### How biaxial strain in the (100) plane controls the strain normal to the plane of B3PN2 (I-4m2)

For B3PN2 (I-4m2), the strain normal to the plane depends on biaxial strain in the (100) plane. Which value gives -0.332 %, within 0.060 %? AM05 calculations in VASP decide. The choice of settings is fixed. Calculations can be done at -2, -1, +1 and +2 %, and at no other values.

First try: -1 %. This gives 0.332 %. Our value is too high. Because a crystal that is stretched in a plane usually gets thinner across it, the search moves toward +1 %. That run gives -0.299 %. Close enough. The target of -0.332 % is reached, and the search ends after two runs.